For Si4SnC5 (P3m1), the aim is a density of 4.366 g/cm³, within 0.010 g/cm³, and the quantity to be varied is the biaxial strain in the (0001) plane. The calculations were carried out at the PBEsol level in CP2K 2026.2. Calculations are, however, available only at -3.6, -2.4, -1.2 and 0 %, so the answer must be drawn from these settings alone.

At 0 %, the calculation yields 4.176 g/cm³. Because stretching a crystal usually lowers its density, a value that is too low indicates which side of the range to explore. The next run, at -1.2 %, yields 4.266 g/cm³.

A straight line through the last two runs reaches the target at about -2.5 %. The nearest available setting is -2.4 %, which gives 4.360 g/cm³. This agrees with the target of 4.366 g/cm³ to within the tolerance, and the search ends after three runs.